Among 13 elemental crystals, we seek one whose maximum zone-centre phonon frequency without LO shift is 165 cm⁻¹, to within 20 cm⁻¹. Runs in Quantum ESPRESSO 7.5 with PBE give the maximum zone-centre phonon frequency without LO shift candidate by candidate.

The mean nearest-neighbour distance of each candidate is known from earlier calculations and appears below.

<table>
<tr><th>candidate</th><th>structure</th><th>mean nearest-neighbour distance (Å)</th></tr>
<tr><td>Re</td><td>hcp</td><td>2.755</td></tr>
<tr><td>Si</td><td>I-43m</td><td>2.357</td></tr>
<tr><td>Sn</td><td>P6_3/mmc</td><td>2.872</td></tr>
<tr><td>Te</td><td>P3_121</td><td>2.902</td></tr>
<tr><td>Ge</td><td>P6_3/mmc</td><td>2.487</td></tr>
<tr><td>Co</td><td>hcp</td><td>2.480</td></tr>
<tr><td>Sc</td><td>hcp</td><td>3.212</td></tr>
<tr><td>Al</td><td>hcp</td><td>2.857</td></tr>
<tr><td>Si</td><td>Ia-3</td><td>2.335</td></tr>
<tr><td>Pd</td><td>hcp</td><td>2.769</td></tr>
<tr><td>Pt</td><td>hcp</td><td>2.759</td></tr>
<tr><td>Si</td><td>Cmcm</td><td>2.353</td></tr>
<tr><td>Si</td><td>diamond</td><td>2.368</td></tr>
</table>

The choice follows a trend seen in earlier results for elemental crystals. Those with a larger mean nearest-neighbour distance mostly have a lower maximum zone-centre phonon frequency without LO shift.

The search begins with Si (Ia-3), whose maximum zone-centre phonon frequency without LO shift is 438 cm⁻¹. Since the value is too high, we choose Al, whose mean nearest-neighbour distance is larger at 2.857 Å. Its result is 295 cm⁻¹. That is too high, so the next candidate has a larger mean nearest-neighbour distance: Te, at 2.902 Å. It gives 134 cm⁻¹. Since the value is too low, we choose Sn, whose mean nearest-neighbour distance is smaller at 2.872 Å. Its result is 181 cm⁻¹. That is within the tolerance, so this crystal is the one sought. The search stops here.